We want the mean nearest-neighbour distance of Ba2HfTiO6 (P4/mmm) to be 2.1753 Å, within 0.0008 Å, and vary the strain along [001] under uniaxial stress to get there. The calculations use PBEsol in VASP 6.6.1. The calculations are limited to -1.5, -0.75, 0, +0.75 and +1.5 %, and no other settings are possible.

The first run, at 0 %, gives 2.1714 Å. The value so far is too low. Since stretching a crystal usually moves its atoms apart, the next setting should lie on the side that corrects this, so the next run uses +1.5 %. It gives 2.1797 Å.

A linear estimate through the two latest runs points to about +0.70 %. Taking the nearest setting, +0.75 %, we obtain 2.1755 Å. With this, the target 2.1753 Å is met within the tolerance. The search is complete.